# Screening crystals of space group C2 by minimum direct gap

We search among 10 crystals of space group C2 for one with a minimum direct gap of 4.0 eV within 0.1 eV, computing one candidate at a time with LDA in GPAW. The structures come from a prior relaxation with r2SCAN.

We start from the mean atomic mass, which is known for all candidates:

```
candidate     mean atomic mass (u)
Na2TaNbO6                     41.6
HfSi2GeO8                     36.3
Sc3Al2InN6                    32.3
Li2TaNbO6                     38.4
Si2GeO6                       25.0
ZrSi2GeO8                     29.0
K2TaNbO6                      44.8
Sc2In2P3F3                    46.9
Al5As2P3                      37.8
Mg4Hg2Te4SeS                  93.3
```

Among crystals of space group C2, a higher mean atomic mass has mostly gone together with a smaller minimum direct gap in earlier results, and the search makes use of this.

We start with Sc2In2P3F3. The calculation gives 0.4 eV. The result lies below the target. We move to a lower mean atomic mass and choose Si2GeO6 (25.0 u), which yields 4.9 eV. Drawing a straight line through the last two results, we expect the target at a mean atomic mass of about 29.4 u. The nearest candidate left is ZrSi2GeO8 (29.0 u), which yields 4.5 eV. This is too high, so we take a crystal with a higher mean atomic mass next: HfSi2GeO8, whose mean atomic mass is 36.3 u. It gives 4.5 eV. Since the result is too high, we go to a higher mean atomic mass: Na2TaNbO6, at 41.6 u, gives 3.9 eV. This crystal is the one the search looks for, and the search ends after five runs.